Among 11 crystals that contain aluminium, one with an effective electron mass of 0.52 mₑ, within 0.02 mₑ, is sought. Calculations use PBE in GPAW 26.7.0, one candidate per run.

For each candidate, the band gap is available from earlier calculations. The values are as follows.

| candidate | structure | band gap (eV) |
|---|---|---|
| Li2Al2TeSe3 | C2 | 2.6 |
| InAlN2 | R3m | 0.8 |
| AlTlH4 | C2/c | 1.1 |
| AlIn5P6 | P-4m2 | 0.8 |
| AlInO3 | R-3c | 2.0 |
| AlGaB2N4 | Amm2 | 3.1 |
| ScAlN2 | R-3m | 0.8 |
| AlGaIn2SeS5 | P1 | 0.5 |
| AlGaCdS4 | I-4 | 2.3 |
| YAl2InN4 | P-42m | 1.3 |
| Al3SbAs2 | Cm | 0.6 |

Among crystals that contain aluminium, a larger band gap has mostly gone with a larger effective electron mass in earlier results. The search uses this to choose candidates.

Candidate one, ScAlN2, yields 0.38 mₑ. YAl2InN4 follows, chosen for its larger band gap of 1.3 eV. Result: 0.22 mₑ. For YAl2InN4, the result departs from the target despite its band gap. The search goes on. To raise the value, AlGaB2N4 (band gap 3.1 eV, so larger) is tried: 0.51 mₑ. That meets the target within the tolerance. This crystal is the one sought, and the search ends here.